## Which of the crystals that contain tellurium has the wanted band gap

The question is which of 16 crystals that contain tellurium reaches a band gap of 0.99 eV within 0.10 eV. Each candidate gets its own HSE06 calculation in VASP. Below is the formation energy of each candidate, taken from earlier calculations.

| candidate | structure | formation energy (eV/atom) |
|---|---|---|
| Li2AlGaTe4 | Pc | -0.805 |
| Be4Te3Se | P-4m2 | -0.579 |
| Cd2TeS | I-42d | -0.645 |
| Pb2TeSe | C2/m | -0.527 |
| LiGaHg2Te4 | I-4 | -0.510 |
| In2Cu2Te3S | C2 | -0.458 |
| InCdAsTe | R3m | -0.434 |
| KLiMgTe2 | I-4m2 | -1.169 |
| AlGa3Ag4Te8 | C2 | -0.427 |
| Zn6TeS5 | P31m | -0.859 |
| CdCu2SiTe4 | Aem2 | -0.288 |
| Li2HgSiTe3S | Cm | -0.646 |
| KLiZnTe2 | I-4m2 | -0.988 |
| Ge4Te3Se | Cm | -0.079 |
| InCdBiTe | R3m | -0.306 |
| BiSb2As5Te6 | Pm | 0.005 |

I rely on a trend seen in earlier results for crystals that contain tellurium: those with a higher formation energy mostly have a smaller band gap. My first calculation is for InCdAsTe. The result is 0.38 eV. The result is too low. Next is Cd2TeS, whose formation energy is lower at -0.645 eV/atom, and it gives 1.62 eV. Drawing a straight line through the two most recent results, the target corresponds to a formation energy of roughly -0.538 eV/atom. Of the candidates left, Pb2TeSe (-0.527 eV/atom) is nearest, and its result is 0.99 eV. This is the crystal I was looking for.